## Matching a wanted change in volume per atom within a set of point defects in crystals that contain molybdenum

Which of 12 point defects in crystals that contain molybdenum has a change in volume per atom of -1.5 %, within 0.3 %? We calculate the change in volume per atom for one candidate at a time, with PBE+D3(BJ) in GPAW.

Below is the distance to the site's neighbours of each candidate, as found in earlier calculations.

```
candidate	crystal structure	defect	mean distance to neighbours (Å)
VMoSe2S2	P3m1	25% Bi	2.71
WMo3Te8	Pm	6.25% Sb	2.79
WMoO4	P-6m2	6.25% Cl	2.47
ReWMo2S8	Pmm2	12.5% P	2.42
TaMo3Se2S6	Pm	16.7% As	2.59
WMoTeS3	P3m1	8.33% Cl	2.52
TaMoSeS3	P3m1	Bi-doped, cell of 24 atoms	2.67
WMoSe4	Pmma	P-doped, cell of 24 atoms	2.41
ZrMoS4	R3m	Ta-doped, cell of 24 atoms	2.45
Mo4Te2SeS5	P3m1	25% Bi	2.71
MoSnS4	P-6m2	25% Cl	2.79
MoS2	P6_3/mmc	P-doped, cell of 24 atoms	2.41
```

Earlier results hold a useful hint for point defects in crystals that contain molybdenum. Those with a larger distance to the site's neighbours tend to have a larger change in volume per atom. So the distance to the site's neighbours guides the search.

The search begins with ReWMo2S8 with 12.5% P, which gives -3.4 %. The value is below the target. Next comes WMoO4 with 6.25% Cl, whose distance to the site's neighbours is larger at 2.47 Å. The result is 5.5 %. Too high. We need a smaller distance to the site's neighbours, so we take Ta-doped ZrMoS4 (2.45 Å). It gives -1.7 %. The result is close enough to -1.5 %, and the search stops here.